Using rev-vdW-DF2 in CP2K 2026.2, we vary the biaxial strain in the (0001) plane for Li4NCl (R-3m) until its volume per atom comes to 12.996 Å³, within 0.020 Å³. Runs are possible only at the following settings: -1, -0.5, 0, +0.5 and +1 %.

Our first run is at 0 %. It yields 12.885 Å³.

The current result is too low. We know that stretching a crystal usually gives it more volume, so we move to +0.5 %, and the value there is 12.988 Å³. That is within the tolerance, which ends the search after two runs.